This search looks for the share of Cu replaced by Cd that brings the lattice parameter c of Al2Cu (I4/mcm) to 4.895 Å. A deviation of up to 0.007 Å is accepted. All runs use PET-MAD-S 1.6 in UPET 0.3.1. The set of possible settings was limited to 0, 6.25, 12.5 and 25 %.

Run one is at 25 %, with a result of 4.996 Å. Since the first setting lies at one end of the range, a result that is too high leaves only one side open. The search moves to 6.25 %. This run gives 4.879 Å.

The target lies between the results at 6.25 % and 25 %. The next run is at 12.5 %, between them. It gives 4.915 Å. The target of 4.895 Å is not reached within the tolerance by any available setting. It lies between the results of the neighbouring settings 6.25 % and 12.5 %. The nearer result is 4.879 Å, obtained with 6.25 %. A linear estimate places the target at about 9.0 %.